## Isotropic strain needed for a given band gap in MgS (rock salt)

Question: at which isotropic strain does the band gap of MgS (rock salt) reach 3.58 eV, within 0.01 eV? Calculations with r2SCAN in the unnamed code answer it. Runs are possible only at the following settings: -3, -2.5, -2, -1.5, -1, -0.5 and 0 %.

A first run at 0 % yields 3.46 eV. With the first run at the edge of the range already too low, the remaining candidates all lie on one side. The next is −1 %, with 3.53 eV. Drawing a straight line through the last two results puts the target near −1.71 %. The run at −1.5 %, the nearest setting, gives 3.56 eV. A straight line through the last two runs reaches the target at about −1.83 %. The nearest available setting is −2 %, which gives 3.59 eV. The result is close enough to 3.58 eV, and the search is complete after four runs.